### Tuning the isotopically pure lattice thermal conductivity at 300 K of HfSiC2 (P3m1) through the pressure

The task is to find the pressure at which HfSiC2 (P3m1) has an isotopically pure lattice thermal conductivity at 300 K of 39.8 W/(m K), to within 0.3 W/(m K), using calculations with PBEsol in VASP. The calculations in this exercise can only be run at the following settings: 0, 2, 4 and 6 GPa.

Our first run is at 0 GPa, and it comes out at 43.3 W/(m K). Since the first run already sat at an end of the range and came out too high, the search can only move the other way. 4 GPa gives 39.9 W/(m K). This result is within the tolerance, which completes the search.